## Dependence of the density of RbC8 (P6/mmm) on biaxial strain in the (0001) plane

Target: a density of 2.424 g/cm³ for RbC8 (P6/mmm), to within 0.005 g/cm³. Variable: biaxial strain in the (0001) plane. Calculations: PBE+D3, CP2K. Calculations are available only at -2, -1, 0, +1 and +2 %.

An initial calculation at -2 % gives 2.499 g/cm³. It is known that stretching a crystal usually lowers its density. As the value so far is too high, the search continued with 0 %. The result was 2.445 g/cm³. The straight line through the previous two results meets the target at roughly +0.8 %, so the next run is at +1 %, the closest setting available. It gives 2.424 g/cm³. This meets the target within the tolerance. No further runs were made.